**Effect of biaxial strain in the (001) plane on the strain normal to the plane of AlGa4AsP4 (Imm2)**

Target: a strain normal to the plane of 1.34 % for AlGa4AsP4 (Imm2), within 0.10 %. Setting varied: biaxial strain in the (001) plane. Method: PET-OMat-S in UPET 0.3.1. Values are available at -1.6, -0.8, +0.8 and +1.6 %. Other settings have no entries.

First run: at -0.8 %, 0.70 %. The current value is too low. The next setting is -1.6 %, because a crystal that is stretched in a plane usually gets thinner across it. The result is 1.38 %. This is close enough to 1.34 %. The search is complete.